## Dependence of the birefringence of ZrO2 (I4_1/amd) on biaxial strain in the (001) plane

At what biaxial strain in the (001) plane does the birefringence of ZrO2 (I4_1/amd) reach -0.0268 within 0.0007? Runs with r2SCAN in the unnamed code settle this. Calculations are available only at -1, 0, +1 and +2 %, so the answer must be chosen from these settings.

The first run, at 0 %, gives -0.0375. The value is too low so far, and the direction of change is not yet known, so +2 % is tried next. The result is -0.0273. The target of -0.0268 is thereby reached within the tolerance, after two runs in total.